### A target band gap among crystals of space group P-4m2

The aim of this search is to find which of 8 crystals of space group P-4m2 has a band gap of 0.705 eV, within 0.100 eV. The band gap is calculated with PBEsol in FLEUR for one candidate at a time. All structures entering these calculations had previously been relaxed with PBE. The mean atomic mass of every candidate is already known and is listed in the following table.

| candidate | mean atomic mass (u) |
|---|---|
| KLiHfN2 | 50.51 |
| AlBSb2 | 70.33 |
| Cs2Li2BrCl3 | 58.24 |
| Ta2Ga3Ag3 | 111.83 |
| GaIn3Pt2 | 134.06 |
| Zn2TeSe | 84.33 |
| ScTaO4 | 48.32 |
| In2AsN | 79.64 |

Earlier results for crystals of space group P-4m2 indicate that a higher mean atomic mass mostly goes together with a smaller band gap. The choice of candidates was based on this. The first candidate is Cs2Li2BrCl3, and its band gap comes out as 4.417 eV. As this is above the target, the next candidate is GaIn3Pt2, whose mean atomic mass of 134.06 u is higher. Its calculation yields 0.000 eV. By a linear estimate from the last two runs, the target lies at a mean atomic mass of about 121.96 u. The calculation for the nearest remaining candidate, Ta2Ga3Ag3 with 111.83 u, gives 0.000 eV. This is too low, so a crystal with a lower mean atomic mass is tried next: Zn2TeSe, whose mean atomic mass is 84.33 u. It gives 0.756 eV. With this result the search is complete: this crystal is the one that was looked for, and it took four runs to find it.